## Setting biaxial strain in the (001) plane to reach a given Debye temperature in Mg3ZnO4 (Pm-3m)

Search over biaxial strain in the (001) plane for Mg3ZnO4 (Pm-3m). Goal: Debye temperature = 808.46 K within 2.00 K. Runs: PBEsol, Quantum ESPRESSO. Runs are available only at -3, -2, -1 and 0 %.

At -2 %: 801.72 K. Too low. One run does not show the direction, so a second run at 0 %: 776.70 K. A line through the last two results gives about -2.5 %. Nearest setting is -3 %, result 812.30 K. Between -3 % and -2 %, which are neighbours among the available settings, the result passes 808.46 K, but neither run is within tolerance. Best available: -3 %, 812.30 K. Estimated crossing by linear interpolation: about -2.6 %.

The runs so far are listed below in chronological order.

\begin{tabular}{lr}
\hline
strain (\%) & elastic Debye temperature (K) \\
\hline
-2 & 801.72 \\
0 & 776.70 \\
-3 & 812.30 \\
\hline
\end{tabular}